The question was at which biaxial strain in the (001) plane the density of HfTi2VO8 (P-4m2) reached 5.06 g/cm³, within 0.01 g/cm³. It was answered with PET-OMat-S calculations in UPET. Runs were available for 0, +1.2, +2.4 and +3.6 %, and only for these.

Starting at 0 %, the calculation returned 5.10 g/cm³.

The result up to this point was too high, and stretching a crystal usually lowers its density. The search accordingly moved to +2.4 %, where the value was 5.02 g/cm³.

The straight line through the last two points crossed the target at about +1.2 %. At +1.2 %, the nearest setting, the result was 5.06 g/cm³.

This was within the tolerance, and the search ended after three runs.